Which of these 15 films that contain indium has a surface energy of 0.932 J/m², within 0.070 J/m²? We calculate the surface energy one candidate at a time, using PBE in the unnamed code.

Mean nearest-neighbour distance for each candidate, known from earlier calculations:

```
candidate             crystal structure    film  mean nearest-neighbour distance (Å)
In4P3N(11-20)                       R3m  10.2 Å                                2.403
Ga3InSb2As2(11-20)                 P3m1   6.4 Å                                2.559
ScInCdO4(11-20)                     R3m   8.7 Å                                2.096
In3Ag2Au3Pd4(010)                  Imm2   6.3 Å                                2.828
MgAlInO4(11-20)                     R3m   8.3 Å                                1.927
Al3In2Sb5(11-20)                    R3m   4.5 Å                                2.686
Y3In2N5(11-20)                     R-3m   5.2 Å                                2.194
AlGa2In3As3P3(10-10)               P31m   6.2 Å                                2.452
AlIn2SbP2(100)                     I4mm   7.4 Å                                2.525
TiNbInC(11-20)                    P-6m2   4.7 Å                                2.289
Al2InAs3(010)                      Imm2   6.2 Å                                2.503
AlInO3(11-20)                       R3m  11.5 Å                                1.914
MgIn3(100)                       I4/mmm   9.2 Å                                3.232
La6MgIn(010)                         Cm   3.8 Å                                3.320
Ga2InSbAs2(11-20)                  P3m1   6.4 Å                                2.541
```

Guide for the choice: among films that contain indium, a larger mean nearest-neighbour distance has mostly come with a lower surface energy in earlier results.

Run 1 is Y3In2N5(11-20). The surface energy comes out at 1.997 J/m².

The result is above target. We move to a larger mean nearest-neighbour distance and pick In3Ag2Au3Pd4(010) (2.828 Å). Result: 0.939 J/m².

This is the crystal that was looked for. The search ends after two runs.